Among 13 crystals that contain lutetium, we looked for a band gap of 2.0 eV to within 0.2 eV, calculating one candidate at a time with PBEsol in GPAW. Structure relaxation had been done in advance, with PBE. For each candidate, the mean atomic mass was known beforehand:

```
candidate    structure  mean atomic mass (u)
LuGa3O6             R3                 48.01
LuTa2AlO8           P2                 57.65
LuYAl2O6            R3                 41.38
LuF3             P-3m1                 57.99
LuPtSn           P-62m                162.92
Lu3GaO6             Cm                 69.06
LuBO3             R-3c                 46.76
LaLu2TiO6         P3m1                 63.27
LuScP2          P4/mmm                 70.47
LuNbO4           P-4m2                 55.31
LuAl2      cubic Laves                 76.31
LuScTa2O8           P2                 59.15
Lu2Si2O7          C2/m                 47.10
```

Among crystals that contain lutetium, a higher mean atomic mass had mostly gone with a smaller band gap in earlier results, and we chose candidates accordingly.

1. The first candidate was LaLu2TiO6, and its band gap came out as 0.0 eV.
2. The value was below the target. We moved to a lower mean atomic mass and took LuYAl2O6 (41.38 u), which gave 5.2 eV.
3. A linear estimate gave about 54.85 u for the mean atomic mass. The closest candidate left was LuNbO4, with 55.31 u, and it came out at 1.3 eV.
4. From a linear estimate through the last two results, the target lay near a mean atomic mass of 52.81 u. Of the candidates left, LuGa3O6 came closest with 48.01 u. It gave 2.5 eV.

No crystal was found. The rule used for the search, together with the results up to that point, placed the required mean atomic mass between 48.01 u and 55.31 u. None of the remaining candidates had a value there. Of the crystals computed, LuGa3O6 came closest, with 2.5 eV.